This section determines the strain along [100] under uniaxial stress at which the uniaxial stress of Li6Hf2O7 (C2/c) reaches -2.20 GPa, within 0.50 GPa, using PBE calculations in VASP 6.6.1. Runs can be carried out at -2.4, -1.2, +1.2 and +2.4 %, and at no other setting.

Starting at +1.2 %, the calculation returns 2.25 GPa.
The value obtained so far is too high. Since more stretching needs more tensile stress, the next run uses -1.2 %, which gives -2.37 GPa.
This is within the tolerance, and the search ends after two runs.
The runs, interpolated, indicate that -2.20 GPa is met exactly at about -1.11 %.